# Selecting from crystals of three elements a crystal of given density

Which of 15 crystals of three elements attains a density of 2.78 g/cm³, within a tolerance of 0.20 g/cm³? Candidates are calculated in turn, at the PBE level in VASP. The mean atomic mass is already known for every candidate and is listed in the following table.

| candidate | mean atomic mass (u) |
|---|---|
| InB3As4 (Amm2) | 55.87 |
| HgGeSe3 (P4mm) | 102.03 |
| GaInTe3 (R-3m) | 113.47 |
| LuSeBr (P-6m2) | 111.28 |
| Mg2Si3N3 (P-3m1) | 21.86 |
| KSrAg4 (F-43m) | 93.03 |
| Gd2ZrN3 (P-3m1) | 74.62 |
| MgZn5S6 (P3m1) | 45.30 |
| Be3PdP3 (Pm-3m) | 32.34 |
| Zn5CdS6 (P3m1) | 52.64 |
| LiTaBr4 (P6/mmm) | 84.58 |
| Al7BN8 (P3m1) | 19.48 |
| Mg3SiO (Pm-3m) | 23.40 |
| Zn2SbO3 (P6/mmm) | 50.09 |
| ZnCdF4 (P4/mmm) | 42.30 |

Earlier results for crystals of three elements show that those with a higher mean atomic mass mostly have a higher density, and this guides the choice of candidate.

For LuSeBr, the first crystal calculated, the density is 7.42 g/cm³. This is too high, so a crystal with a lower mean atomic mass is taken next: Mg3SiO, whose mean atomic mass is 23.40 u. It gives 2.60 g/cm³. This is the crystal that was looked for, and no further candidates need be examined.